The question is which of 11 crystals that contain manganese reaches a formation energy of −0.4615 eV/atom, within 0.0200 eV/atom. Each candidate is calculated in turn, with PBEsol in GPAW. Known mean atomic mass of the candidates:

| candidate | structure | mean atomic mass (u) |
|---|---|---|
| Mn3GaCo3Si | P4mm | 54.9 |
| MgMnTeSe | Cm | 71.5 |
| MnGa2Co | P4/mmm | 63.3 |
| MnNiO2 | P4/mmm | 36.4 |
| MnNi2Pt | Pmm2 | 91.9 |
| MnFe3Co2Pt2 | Amm2 | 91.3 |
| MnCoRu2Ge2 | P3m1 | 76.9 |
| Mn2Co3Ni3 | Pmm2 | 57.8 |
| MnZnTe2 | Pmmm | 93.9 |
| VMnAl2B2 | Amm2 | 30.2 |
| MnFeNi5Pt | P4/mmm | 74.9 |

The choice uses a trend seen before in crystals that contain manganese. Crystals of this kind with a higher mean atomic mass mostly have a higher formation energy. MnFe3Co2Pt2 is calculated first. The formation energy is −0.0343 eV/atom. Above the target. Next candidate: Mn2Co3Ni3, with a lower mean atomic mass of 57.8 u. Result: 0.0016 eV/atom. The result for Mn2Co3Ni3 moved away from the target. This goes against the rule of thumb. So the mean atomic mass is not all that counts. The search goes on. To lower the result, VMnAl2B2, with a lower mean atomic mass of 30.2 u, is calculated next: −0.4660 eV/atom. It matches −0.4615 eV/atom within the tolerance. The search ends with this crystal.